### Worked example: which biaxial strain in the (001) plane yields the wanted in-plane stress for TiSiO4 (Cmmm)

The in-plane stress of TiSiO4 (Cmmm) depends on the biaxial strain in the (001) plane. We look for the biaxial strain in the (001) plane at which it equals 5.54 GPa, within 1.00 GPa. All runs use rigid-ion Morse in LAMMPS 22 Jul 2025. Only the settings -3, -1.5, +1.5 and +3 % are available for the calculations.

We begin at -1.5 %. The result is -7.26 GPa. Physics helps here: more stretching needs more tensile stress. The current value is too low. So we move to +3 %. Its result is 10.71 GPa. A straight line through the last two runs reaches the target at about +1.7 %. The nearest available setting is +1.5 %. It gives 5.97 GPa. That is close enough to 5.54 GPa. No further run is needed.